Calculations with HSE06@PBE in GPAW are used to find the pressure at which the band gap of CaHfO3 (cubic perovskite) equals 5.34 eV to within 0.01 eV. All calculations start from structures relaxed earlier with PBE. Within this work, runs are possible at 0, 2, 4, 6 and 8 GPa and at no other settings.

With 0 GPa as the first setting, the result is 5.27 eV. Because the opening run already used the outermost setting and came out too low, the search could move in one direction only. The next run used 2 GPa, with the result 5.35 eV.

Since this result is close enough to the target of 5.34 eV, the search ends. An interpolation between the runs puts exactly 5.34 eV at about 1.75 GPa.